My aim was to find the pressure for which the elastic constant C13 of NaInSe2 (R-3m) comes to 39.85 GPa with an accuracy of 0.90 GPa. I did this with PBEsol in Quantum ESPRESSO. Runs were possible only at 0, 1, 2 and 4 GPa, so I had to choose from these values.

My first run, at 0 GPa, gave 22.22 GPa. Since I had started at one end of the range and the result was too low, I could only move in one direction. I chose 1 GPa next, and it gave 26.59 GPa. A straight line through the last two runs reaches the target at about 4.0 GPa. The nearest setting I could use was 4 GPa, and it gave 39.51 GPa. Since this lies within the tolerance, I took it as the final result and stopped.